**Finding a target effective hole mass among crystals that contain zinc**

Among 9 crystals that contain zinc, we look for one whose effective hole mass is 0.26 mₑ, to within 0.01 mₑ. Each candidate is calculated separately with LDA, using GPAW. All structures had first been relaxed with r2SCAN, and the calculations were then done on those structures. Earlier calculations provide the band gap of every candidate, which we collect here.

```
candidate             band gap (eV)
ZnCd9Hg2S12 (Cm)                0.6
ZnCd5SeS5 (P2)                  0.8
Zn4Be2Cd3Hg3S12 (Cm)            0.6
Mg3Zn2CdTe6 (Cm)                1.4
ZnCd2SeS2 (Imm2)                0.8
ZnCd3S4 (Cm)                    1.0
Zn2SiSnO6 (R3)                  2.1
Zn2CdTe3 (Cmc2_1)               0.8
Zn2BeSe2S (Imm2)                1.9
```

In earlier results for crystals that contain zinc, crystals whose band gap is larger mostly have an effective hole mass that is larger. This gives us a reasonable order in which to try the candidates.

We begin with Zn2BeSe2S, which gives 0.32 mₑ. This is too high, so we turn to a crystal with a smaller band gap: Mg3Zn2CdTe6, whose band gap is 1.4 eV. It gives 0.32 mₑ. Since the value is too high, the next candidate should have a smaller band gap. We take ZnCd3S4, with 1.0 eV, which gives 0.31 mₑ. The result is above the target. We therefore choose a candidate with a smaller band gap, namely ZnCd5SeS5 at 0.8 eV, and obtain 0.26 mₑ. This is close enough to the target, so we have found the crystal in question.